# Which biaxial strain in the (001) plane gives Ga2In6Te3Se5 (Pm) the volume per atom we want?

For Ga2In6Te3Se5 (Pm), the aim is a volume per atom of 31.387 Å³, within 0.090 Å³. The question is what biaxial strain in the (001) plane gets there, and MACE-MPA-0+D3(BJ) calculations in MACE 0.3.16 answer it. The calculations can only be run at a fixed set of settings: -2, -1, 0, +1 and +2 %.

Starting at 0 %, the calculation gives 30.488 Å³. It is well established that stretching a crystal usually gives it more volume. Given that the current value is too low, +1 % is the natural next choice, and it yields 30.913 Å³. A straight line through the last two runs reaches the target at about +2.1 %. The nearest available setting is +2 %, which gives 31.338 Å³. This lands close enough to the target of 31.387 Å³, and the search stops there.